For TaC (rock salt) we seek the share of C replaced by P that brings its volume per atom to 13.750 Å³, allowing a tolerance of 0.200 Å³. The calculations are run with PET-OMat-S in UPET 0.3.1. We are restricted to the settings 0, 25, 50, 75 and 100 %, since runs are possible at these and at no others.

Starting at 100 %, the result is 16.169 Å³. The opening run, at an extreme setting, gave too high a value. That leaves settings on a single side. Next is 75 %, with a result of 15.033 Å³. A linear estimate from the last two runs puts the target at roughly 47 %. The nearest setting we can use is 50 %, and there the result is 13.868 Å³. We are within the tolerance, so the search is complete.

Below, the runs just described are set out in the order in which they were carried out.

| share replaced (%) | volume per atom (Å³) |
|---|---|
| 100 | 16.169 |
| 75 | 15.033 |
| 50 | 13.868 |